The aim of this search is to find the share of Mg replaced by Cd at which the density of Mg2Si (antifluorite) reaches 6.120 g/cm³, within 0.200 g/cm³. Each setting is checked by a calculation with PET-OMAD-S in UPET. Runs are possible only at the following settings: 0, 12.5, 62.5, 87.5 and 100 %.

The first run, at 100 %, gives 6.521 g/cm³. With the starting setting at the edge of what is available and its result above the target, the search can only proceed in one direction. It moves to 62.5 %, where the calculation returns 4.907 g/cm³. The linear estimate from the last two runs is about 91 %. Taking the nearest available setting, 87.5 %, the calculation gives 5.983 g/cm³. This meets the target within the allowed tolerance, and the search ends with three runs in total.